**Finding the pressure that sets the minimum direct gap of MgZnSeS (P3m1)**

This search determines the pressure that brings the minimum direct gap of MgZnSeS (P3m1) to 1.646 eV (tolerance 0.010 eV). Each run is an LDA calculation in ABINIT. The structures had been relaxed with PBEsol before these calculations. Runs are available only at 0, 1.5, 3 and 6 GPa.

The first run, at 0 GPa, gives 1.512 eV. The starting run, at the edge of the range, returned a value below the target. This leaves settings on a single side. The run with 1.5 GPa follows and yields 1.581 eV. A linear estimate from the last two runs puts the target near 2.9 GPa. The closest setting available is 3 GPa, and it yields 1.645 eV. The result matches the target of 1.646 eV within the tolerance, so the search stops after three runs.